Problem: which of 12 crystals of space group I-42m has a formation energy of −1.40 eV/atom, within 0.10 eV/atom? I calculate the formation energy with PBE in GPAW 26.7.0, one candidate at a time.

From earlier calculations, the candidates have the following volumes per atom.

```
candidate   volume per atom (Å³)
Ag3PS4                    22.208
ScCd2CuS4                 23.497
Ge7Pb                     26.010
LaLuAl2O6                 10.727
NaLaZr2O6                 13.718
Rb3NbO8                   17.741
BaSrHf2O6                 14.514
Cs3NbO8                   20.085
CaTi2PbO6                 12.013
Ba4H3Cl4F                 23.901
CdAu2GeSe4                27.103
Au2HgSiTe4                31.889
```

Earlier results for crystals of space group I-42m show that those with a larger volume per atom mostly have a higher formation energy. I use this to choose the next candidate.

For NaLaZr2O6, my first candidate, I obtain −3.17 eV/atom.

Too low. I move to a larger volume per atom and choose Ag3PS4 (22.208 Å³), which gives −0.18 eV/atom.

A straight line through the last two results puts the target at a volume per atom of about 18.744 Å³. Of the crystals left, Rb3NbO8 comes nearest (17.741 Å³), and it gives −1.41 eV/atom.

This crystal meets the requirement, and the search ends.